### The biaxial strain in the (0001) plane at which La2TiFeO6 (R-3) reaches a target density

The question here is which biaxial strain in the (0001) plane sets the density of La2TiFeO6 (R-3) to 6.11 g/cm³, within 0.01 g/cm³, and we answer it with SevenNet-l3i5 calculations in SevenNet. Calculations are possible at -2, -1, 0, +1 and +2 % and at no intermediate or further settings.

At 0 %, the first run yields 6.25 g/cm³. The value so far is too high. Since stretching a crystal usually lowers its density, the next run moves to +1 %, which gives 6.18 g/cm³. Drawing a straight line through the last two results, we expect the target at about +2.0 %. The nearest setting, +2 %, yields 6.11 g/cm³. The value falls within the tolerance, and the search concludes here.